### Screening crystals with the cubic perovskite structure by transverse speed of sound

Among 9 crystals with the cubic perovskite structure, which has a transverse speed of sound of 1.16 km/s? We accept a deviation of 0.06 km/s. The transverse speed of sound comes from MACE-MPA-0+D3(BJ) calculations in MACE 0.3.16, one candidate at a time. The candidates and their known mean atomic mass are as follows.

| candidate | mean atomic mass (u) |
|---|---|
| SrTiO3 | 36.7 |
| BaTiO3 | 46.6 |
| LaGaO3 | 51.3 |
| SrSnO3 | 50.9 |
| RbPbI3 | 134.7 |
| GaBiO3 | 65.3 |
| PbZrO3 | 69.3 |
| BaZrO3 | 55.3 |
| CaZrO3 | 35.9 |

Among crystals with the cubic perovskite structure, those with a higher mean atomic mass mostly have a lower transverse speed of sound, according to earlier results. The search follows this.

Starting with GaBiO3, we obtain 3.02 km/s. The value is too high. Next comes RbPbI3, whose mean atomic mass is higher, at 134.7 u. It gives 1.20 km/s. This is the crystal we looked for.